I search for the biaxial strain in the (001) plane at which the mean nearest-neighbour distance of SiGe (P2_1/m) comes to 2.4040 Å, accepting a deviation of 0.0007 Å. Each run is a CHGNet 0.3.0 calculation in the chgnet package. Only the following settings can be computed: -2.4, -1.2, 0, +1.2 and +2.4 %.

A first run at 0 % yields 2.3976 Å.

+2.4 % is the next setting I try, because the value is too low and stretching a crystal usually moves its atoms apart. It yields 2.4037 Å.

That is close enough to the target of 2.4040 Å, and I stop.